**Setting the biaxial strain in its plane for a target band gap in Sn3Se5S (single layer)**

Which biaxial strain in its plane brings the band gap of Sn3Se5S (single layer) to 0.84 eV, give or take 0.01 eV? Runs with PBEsol in GPAW settle it. The available runs cover 0, +1, +2 and +3 % and nothing in between.

At +1 %, the first calculation yields 0.89 eV. That is too high, and a single run does not show which way to go, so a second run follows at +2 %. It gives 0.93 eV. A straight line through the last two runs reaches the target at about -0.2 %. The nearest available setting is 0 %, which gives 0.84 eV. This result falls inside the tolerance, and the search stops here.